To locate the share of Cl replaced by Br at which CdCl2 (R-3m) attains a mean nearest-neighbour distance of 2.68 Å within 0.01 Å, we performed PBE+D3(BJ) calculations in VASP at several settings. The setup permits computations at 0, 33.3, 50, 83.3 and 100 %, and no further settings are included in the series.

The first run, at 83.3 %, gives 2.74 Å.

Because the value is too high and the direction of the change is not yet known, a second calculation is carried out at 33.3 %, giving 2.68 Å.

This lies within the tolerance around the target of 2.68 Å, so the search ends here after two runs.